Adjusting biaxial strain in the (0001) plane to reach a target volume per atom for SrCu4As2 (R-3m)

To identify the biaxial strain in the (0001) plane giving a volume per atom of 16.65 Å³ (tolerance 0.03 Å³) for SrCu4As2 (R-3m), we performed r2SCAN calculations in VASP at several settings. Runs are available at -3, -2, -1 and 0 % and at no other settings.

Starting at 0 %, we obtain 16.86 Å³. Given that stretching a crystal usually gives it more volume, and that the value found so far is too high, the search continues at -2 %. The result there is 16.42 Å³.

A straight line through the last two runs reaches the target at about -1.0 %. The nearest available setting is -1 %, which gives 16.64 Å³. This meets the target within the tolerance, and the search is therefore complete.